## Which of the crystals of space group Imm2 has the wanted Young's modulus?

The goal is a Young's modulus of 83.8 GPa, within 10.0 GPa. The candidates are 11 crystals of space group Imm2. We calculate them one after the other with PET-OMat-S, using UPET 0.3.1. For each candidate, the volume per atom is known from earlier work. Here are the values.

```
candidate   volume per atom (Å³)
V4Mn4N                      11.3
In3As2P                     28.5
ZrHf2Ti2N5                  11.0
Hg5TeSe2S2                  30.4
B3P2N                        9.7
CoNiRuSi6                   13.8
Si2Ge7Sn                    24.3
Cd3SeS2                     27.3
TaNbV2O8                    11.6
VZnNi                       12.5
Ta2Nb2WC5                   11.2
```

Earlier results for crystals of space group Imm2 show a pattern. Those with a larger volume per atom mostly have a lower Young's modulus. This guides our choice.

First we calculate TaNbV2O8. Its Young's modulus is 217.1 GPa. This is too high. So we pick a crystal with a larger volume per atom: Si2Ge7Sn, with 24.3 Å³. It gives 100.1 GPa. A straight line through the last two results puts the target at a volume per atom of about 26.1 Å³. Of the crystals left, Cd3SeS2 comes nearest, with 27.3 Å³. It gives 44.9 GPa. Result of the search: none. The wanted crystal should have a volume per atom above 24.3 Å³ and below 27.3 Å³. This follows from the search rule and the results so far. But no candidate we have not yet tried is in that range. The closest we got was 100.1 GPa, for Si2Ge7Sn.